# Searching crystals of the NiAs type for a target longitudinal speed of sound

Among 8 crystals of the NiAs type, one with a longitudinal speed of sound of 5.3 km/s (tolerance 0.1 km/s) is wanted. Candidates are calculated singly with PET-MAD-S 1.6 in UPET. The mean nearest-neighbour distance of each candidate is known from earlier calculations:

| candidate | mean nearest-neighbour distance (Å) |
|---|---|
| AlCu | 2.57 |
| TaC | 2.28 |
| AlAs | 2.63 |
| GeSn | 2.91 |
| AlN | 2.03 |
| AlP | 2.52 |
| NbP | 2.54 |
| YN | 2.47 |

For crystals of the NiAs type, earlier results link a larger mean nearest-neighbour distance to a lower longitudinal speed of sound in most cases. This trend guides which candidate is tried next.

Starting with TaC, we obtain a longitudinal speed of sound of 6.0 km/s.

Above the target, so the search turns to a larger mean nearest-neighbour distance. YN, at 2.47 Å, yields 6.8 km/s.

This runs against the rule of thumb. The result for YN lies further from the target, so the mean nearest-neighbour distance does not tell the whole story. Since the value is too high, we choose AlCu, whose mean nearest-neighbour distance is larger at 2.57 Å. The result is 5.6 km/s.

A straight line through the two latest results suggests a mean nearest-neighbour distance of about 2.59 Å. The next run is for AlAs, at 2.63 Å, and gives 5.3 km/s.

With this result, the sought crystal is found and the search is complete.